Calculations with r2SCAN, performed in the unnamed code, were used to establish at which strain along [110] under uniaxial stress the density of AlRu (CsCl type) came to 8.05 g/cm³ within a tolerance of 0.01 g/cm³. The calculations were restricted to -1.6, -0.8, 0, +0.8 and +1.6 %, and no other settings were available.

The first run, at 0 %, gave 8.02 g/cm³.
The current value was too low, and because stretching a crystal usually lowers its density, the search turned to the side this implied. At -0.8 % the result was 8.05 g/cm³.
As this was within the tolerance, the search stopped at that point.